### Ni2SiGe (Pmm2): strain along [001] under uniaxial stress required for a target mean nearest-neighbour distance

The strain along [001] under uniaxial stress is sought at which Ni2SiGe (Pmm2) has a mean nearest-neighbour distance of 2.343 Å, within 0.002 Å, using calculations with PBEsol in VASP. Calculations are available only at 0, +0.8, +1.6 and +2.4 %.

Starting at +2.4 %, the result is 2.378 Å.

Since stretching a crystal usually moves its atoms apart and the present value is too high, +1.6 % is the natural next setting. It yields 2.372 Å.

The last step went the right way but not far enough, so the next run is at +0.8 %. It gives 2.360 Å.

By a linear estimate from the last two runs, the target lies at about -0.33 %. The nearest setting, 0 %, yields 2.343 Å.

This is close enough to the target, and four runs suffice.